The search is among 12 crystals that contain ruthenium. The target is a maximum atomic spin moment of 5.34 μB, within 0.10 μB. Calculations are made singly, with TPSS in VASP. Relaxation of the structures was done beforehand, with PBE. Earlier calculations give the following values of density of states near the Fermi level for the candidates.

| candidate | structure | DOS within 0.2 eV of the Fermi level (states/eV per atom) |
|---|---|---|
| Sr2NbRuO6 | I4/m | 0.319 |
| AlCoRuSn | P4mm | 0.298 |
| CoNi2RuSi4 | Pm | 0.378 |
| AlCdCoRu | P4mm | 0.965 |
| BaRu2PbO6 | Imm2 | 0.302 |
| Co2RhRu | Cm | 1.272 |
| Zr2VRu3Si3 | Amm2 | 0.601 |
| SrRuO3 | cubic perovskite | 0.316 |
| Co2RuSi | Heusler | 0.834 |
| CoRu | P2/m | 1.446 |
| NdRuO3 | cubic perovskite | 1.489 |
| SmRuSi | P4/nmm | 2.159 |

Among crystals that contain ruthenium, a higher density of states near the Fermi level has mostly been found together with a larger maximum atomic spin moment. The choice of candidates is guided by this. First, AlCdCoRu is calculated. The result is 0.94 μB. Too low a value is found. Next comes NdRuO3, whose density of states near the Fermi level is higher, at 1.489 states/eV per atom. The result is 3.07 μB. The last two results are joined by a straight line. It meets the target near a density of states near the Fermi level of 2.047 states/eV per atom. So SmRuSi is taken, at 2.159 states/eV per atom, and gives 5.38 μB. This crystal is accordingly the one looked for, and no further crystals are examined.